Task: find the strain along [1-100] under uniaxial stress at which KLaTe2 (R-3m) has a minimum direct gap of 1.832 eV, give or take 0.008 eV. Each run uses PBEsol in Quantum ESPRESSO 7.5. We can only run the calculations at -3, -2, -1 and 0 %.

Run one, at -1 %, returns 1.935 eV. The result lies above the target, and one run gives no direction. So we also run at -3 %, which gives 1.827 eV. This meets the target of 1.832 eV. We stop here. Between the runs, interpolation gives about -2.91 % for exactly 1.832 eV.